Our target is a Debye temperature of 452.2 K, with a tolerance of 10.0 K, somewhere among 13 crystals of space group P-6m2. We calculate the candidates one by one with PBEsol in VASP.

We start from the mean nearest-neighbour distance of the candidates, taken from earlier calculations and collected in the table below.

| candidate | mean nearest-neighbour distance (Å) |
|---|---|
| RhRu3 | 2.622 |
| TiNbCo6 | 2.437 |
| NiRh3 | 2.572 |
| Cu3Pd3Sn2 | 2.684 |
| KSr2AsCl2 | 3.100 |
| ScGaIn2O6 | 2.034 |
| Ta2MoN3 | 2.197 |
| RbSrCO3F | 1.845 |
| ZrTaN2 | 2.213 |
| Fe2SbTe | 2.532 |
| NiCu3 | 2.491 |
| RbSr2AsI2 | 3.319 |
| CuIr3 | 2.649 |

Earlier results for crystals of space group P-6m2 show that those with a larger mean nearest-neighbour distance mostly have a lower Debye temperature. This guides which candidate to try next.

Our first calculation, for Fe2SbTe, gives a Debye temperature of 364.1 K.

The target lies above this result, so the search continues with ZrTaN2, which has a smaller mean nearest-neighbour distance of 2.213 Å. It yields 584.0 K.

Drawing a straight line through the last two results, we expect the target near a mean nearest-neighbour distance of 2.404 Å. The closest remaining candidate is TiNbCo6 at 2.437 Å, which gives 539.9 K.

That is too high, so the next candidate has a larger mean nearest-neighbour distance: NiCu3, with 2.491 Å. It gives 399.0 K.

At this point the search has run out of useful candidates. Based on what we have computed and on the rule we followed, the wanted crystal should have its mean nearest-neighbour distance somewhere between 2.437 Å and 2.491 Å. None of the remaining candidates does. The closest we came was NiCu3, with 399.0 K.